Finding the pressure that gives HfTi4N5 (Immm) a chosen mean nearest-neighbour distance

Runs with optB88-vdW in CP2K 2026.2 are used to find the pressure that brings the mean nearest-neighbour distance of HfTi4N5 (Immm) to 2.129 Å, within 0.001 Å. Calculations are available only at 0, 2, 4 and 8 GPa.

The search starts at 0 GPa, which gives 2.133 Å.
The value so far is too high. Since pressure usually brings the atoms closer together, the next setting is 4 GPa, which gives 2.123 Å.
A linear estimate from the last two runs puts the target near 1.6 GPa. The closest available setting is 2 GPa, which gives 2.128 Å.
That is close enough to 2.129 Å. The search needed three runs in all.